Goal: a band gap of 4.9 eV, within 0.2 eV. Candidates: 16 crystals of four elements. Method: HSE06@PBE in GPAW, one candidate per run. Before these calculations, the structures had been relaxed with PBE.

We already have the mean atomic mass for all candidates. They are listed here.

```
candidate   structure  mean atomic mass (u)
RbPb2IO6        Fm-3m                 72.28
NaYZr2O6         Amm2                 39.03
HfAl2PbO6        Imm2                 53.56
CdW2SnO8           P2                 60.57
BeCd2Se2S        Imm2                 70.64
HfSi2SnO8         P-4                 40.11
SnPbTeS           R3m                121.39
ZnGa4CdO8       F-43m                 41.76
Al2Ga2SiO8       C2/m                 26.88
LaNbPb2O6        Amm2                 74.22
Cs2Au2I5Br       Fmm2                137.42
Na2CdAu4S4       Ibam                 97.68
Cd4SiSnO8       F-43m                 51.74
Y2MgZrO6       P2_1/c                 38.93
ZnPbSeS          Pmm2                 95.90
BaSrBi4O12       P2/m                 69.60
```

Among crystals of four elements, earlier results link mean atomic mass and band gap: those with a higher mean atomic mass mostly have a smaller band gap. This helps us pick.

The search begins with ZnGa4CdO8, which gives 3.3 eV. Below the target. Next candidate: Al2Ga2SiO8, with a lower mean atomic mass of 26.88 u. Result: 5.0 eV. That matches the target. The search stops here.